For Si4SnC5 (I-4m2), the biaxial strain in the (001) plane is sought at which an in-plane stress of -5.27 GPa is obtained, with a tolerance of 0.50 GPa. All runs were carried out with GFN1-xTB in tblite 0.8.0. The settings accessible to the calculations are restricted to -1.5, -0.75, +0.75 and +1.5 %.

The first calculation, at -0.75 %, gives -2.65 GPa. It is known that more stretching needs more tensile stress. With the value so far too high, -1.5 % was therefore calculated next, giving -5.40 GPa. The result therefore agrees with the target of -5.27 GPa within the tolerance, so no further runs were made. In total, two runs were required. An interpolation between the runs places the exact value of -5.27 GPa at about -1.465 %.